**Search among crystals of space group I-4m2 for a target volume per atom**

This section looks for a volume per atom of 23.65 Å³ among 11 crystals of space group I-4m2, with a tolerance of 0.50 Å³. Calculations use PBE in the unnamed plane-wave code and are done one by one. The mean atomic mass of each candidate is already known. It is listed below.

| candidate | mean atomic mass (u) |
|---|---|
| Cd3SeS2 | 80.05 |
| CaCoPdSb2 | 89.79 |
| HfSi2GeO8 | 36.27 |
| Ga2InSn3 | 101.73 |
| CaCoPdP2 | 53.48 |
| Cd2PbSe2S | 103.67 |
| KScF4 | 26.67 |
| NaLaTa2O7 | 57.80 |
| CaCoPdAs2 | 71.05 |
| Cd2HgSe2S | 102.57 |
| La2Ga5In5Co | 96.88 |

Among crystals of space group I-4m2, earlier results link a higher mean atomic mass to a larger volume per atom in most cases. We use this to choose.

A first calculation on KScF4 gives 17.62 Å³.

The result falls short of the target. We move to NaLaTa2O7, with a higher mean atomic mass of 57.80 u, and get 15.07 Å³.

Contrary to the rule of thumb, the result for NaLaTa2O7 moved away from the target. The mean atomic mass is not the only factor here. We go on. To bring the value up, a crystal with a higher mean atomic mass is chosen. This is La2Ga5In5Co (96.88 u), which gives 23.81 Å³.

That is within the tolerance, so this crystal is the one sought. The search took three runs.